Solution: the share of Be replaced by Mg needed for a given refractive index of BeTe (zinc blende)

The task is to find the share of Be replaced by Mg at which BeTe (zinc blende) has a refractive index of 2.22, to within 0.02. The refractive index is calculated with r2SCAN in the unnamed plane-wave code. Only the settings 0, 25, 75 and 100 % are available for the runs, so the answer has to be one of these.

The search begins with a run at 25 %, which gives 2.52. Too high so far. To learn which way the value moves, we make a second run at 0 %, which gives 2.62.

The linear estimate from the last two runs is about 100 %. The closest setting we can use is 100 %, and there the result is 2.23. This meets the target of 2.22 within the tolerance, and the search ends.